Finding the pressure that gives Ge3Te2Se (C2/m) a desired lattice parameter b

This section seeks the pressure at which Ge3Te2Se (C2/m) attains a lattice parameter b of 12.34 Å, to within 0.01 Å, using r2SCAN as implemented in GPAW 26.7.0. Calculations are available only at 0, 1, 2, 3 and 4 GPa, so the answer can be given only in terms of these settings.

The first run, at 0 GPa, gives 12.41 Å. The present value is too high. Given that pressure usually shortens the lattice parameters, the appropriate step is towards 1 GPa, and the run at that setting returned 12.33 Å. This falls within the tolerance around the target of 12.34 Å, so the search closes after two runs. If one interpolates between the runs, exactly 12.34 Å is expected at about 0.88 GPa.